## Finding a target minimum optical phonon frequency among crystals of space group P3m1

Among 12 crystals of space group P3m1, we want one whose minimum optical phonon frequency is 41.73 cm⁻¹, within 3.00 cm⁻¹. The minimum optical phonon frequency comes from PET-OMAD-S calculations in UPET, one crystal at a time.

For each candidate, the bulk modulus is known from earlier work. Here are the values.

| candidate | bulk modulus (GPa) |
|---|---|
| Zn3Cd3TeS5 | 61 |
| Si3Ge2SnC2 | 105 |
| Hf2NbC2N | 253 |
| AlGa3SbAs3 | 59 |
| Al6SbAs2P3 | 71 |
| Ta2Nb2CN | 227 |
| Cd3TeSeS | 49 |
| Zn3Hg3TeS5 | 60 |
| PdPtPbSb | 110 |
| Si2Ge3C | 91 |
| TiNb2Mo3N6 | 322 |
| In6As5P | 55 |

Earlier results for crystals of space group P3m1 show a pattern. Those with a higher bulk modulus mostly have a higher minimum optical phonon frequency. This guides our choice. The search begins with Si3Ge2SnC2, which gives 64.56 cm⁻¹. The value is above the target. So the next crystal should have a lower bulk modulus. Cd3TeSeS has 49 GPa, and it gives 27.14 cm⁻¹. A straight line through the last two results reaches the target at a bulk modulus of about 71 GPa. The nearest remaining candidate is Al6SbAs2P3, with 71 GPa. We get 41.64 cm⁻¹. This value is close enough to 41.73 cm⁻¹. We have found our crystal.